Among 15 crystals that contain silicon, one was sought with an elastic constant C12 of 144.5 GPa, within 5.0 GPa. The r2SCAN calculations, run in the unnamed code, took one candidate at a time. Previous calculations supplied the starting point, namely the volume per atom of each candidate, listed here.

| candidate | volume per atom (Å³) |
|---|---|
| Si3N4 (I-43d) | 9.551 |
| SiO2 (P3_221) | 12.621 |
| Co3IrSi4 (R3) | 11.302 |
| MnAl2Si (P6_3/mmc) | 13.554 |
| HfNiRuSi2 (I-4m2) | 14.252 |
| SiGeO4 (F-43m) | 18.699 |
| SrSi2 (R-3m) | 24.911 |
| SiGe2 (fluorite) | 19.276 |
| ZrHfSiGe (P4/mmm) | 19.784 |
| RuSi (CsCl type) | 12.349 |
| TiSiC2 (R3m) | 11.710 |
| WSiGe (I4mm) | 14.225 |
| CoSi (P2_13) | 10.526 |
| HfNbSi2 (R-3m) | 17.940 |
| HfSiS (P4/nmm) | 16.623 |

This rule held for crystals that contain silicon in earlier results: those with a larger volume per atom mostly had a lower elastic constant C12. It shaped the order of the search. The search began with Co3IrSi4, which gave 172.5 GPa. That was too high, so the next candidate had a larger volume per atom: MnAl2Si, with 13.554 Å³. It gave 141.2 GPa. That was close enough to 144.5 GPa, so this crystal was the one the search had been looking for. It took two runs.